We look for the biaxial strain in the (001) plane that brings the in-plane stress of ZrNbO4 (P-4m2) to −7.34 GPa (tolerance 1.00 GPa), calculating with PBEsol in VASP. The choice is limited to -2.4, -1.2, +1.2 and +2.4 %. Settings in between can't be run.

Run one is at +2.4 % and yields 13.35 GPa. So far the result is too high. We know that more stretching needs more tensile stress. That points to +1.2 %, which gives 6.91 GPa. Drawing a straight line through the last two results gives roughly −1.5 %. The nearest setting we can use is −1.2 %, and it gives −7.39 GPa. Close enough to the target of −7.34 GPa. The search ends after three runs.

Below is a summary of the runs, in the sequence they were carried out.

```
strain (%)	in-plane stress (GPa)
2.4	13.35
1.2	6.91
-1.2	-7.39
```